For SiGe (zinc blende), the goal is an electronic permittivity of 14.78 within 0.02, and the biaxial strain in the (001) plane that gives it is sought through PBEsol calculations in VASP. Runs are possible at -1.6, -0.8, 0 and +0.8 % only, so the answer has to be one of these settings.

With the setting at 0 %, the first result is 15.04. Since the value is above the target and a single run gives no direction, a second run follows at −1.6 %, giving 14.78. With 14.78 at −1.6 %, the target is met after two runs.